# Finding a target formation energy among crystals of three elements

The question was which of 10 crystals of three elements comes to a formation energy of −0.64 eV/atom, within 0.09 eV/atom. I calculated the formation energy one candidate at a time with AM05 in SIESTA 5.4.2.

For each candidate, the volume per atom is known from earlier calculations. Here they are:

<table>
<tr><th>candidate</th><th>volume per atom (Å³)</th></tr>
<tr><td>ZnIn2Te4 (I-4)</td><td>33.2</td></tr>
<tr><td>Na6SeC (P-6m2)</td><td>22.9</td></tr>
<tr><td>Na2NiO2 (Cmc2_1)</td><td>11.9</td></tr>
<tr><td>TaBiO4 (Cmmm)</td><td>14.3</td></tr>
<tr><td>Si3GeO8 (P3m1)</td><td>18.4</td></tr>
<tr><td>AgBiO2 (C2/m)</td><td>18.5</td></tr>
<tr><td>TaGe2Pb (Pmm2)</td><td>25.5</td></tr>
<tr><td>Na2Cd3Te4 (P-43m)</td><td>33.7</td></tr>
<tr><td>Ga2SbP (Cm)</td><td>24.6</td></tr>
<tr><td>Al5AsP4 (Cm)</td><td>21.2</td></tr>
</table>

For crystals of three elements, earlier results show the volume per atom and formation energy mostly rise together: where the volume per atom is larger, the formation energy is mostly higher as well. That guided the choice. For Na2NiO2, the first one I calculated, the result was −1.19 eV/atom. This was too low, which called for a larger volume per atom. I chose TaBiO4 at 14.3 Å³, and the result was −2.08 eV/atom. The rule of thumb failed for TaBiO4, whose result lay further from the target, so the volume per atom alone does not settle it. The search continued from that point. Since the result was below the target, I moved to TaGe2Pb, with a larger volume per atom of 25.5 Å³, and got 0.72 eV/atom. A linear estimate from the last two results gives a volume per atom of roughly 20.1 Å³, so I took Al5AsP4, the nearest of those left at 21.2 Å³, and got −0.51 eV/atom. To bring the value down, the next candidate needed a smaller volume per atom, so I took AgBiO2 (18.5 Å³), which gave −0.69 eV/atom. That makes this crystal the one being looked for, and the search stops here.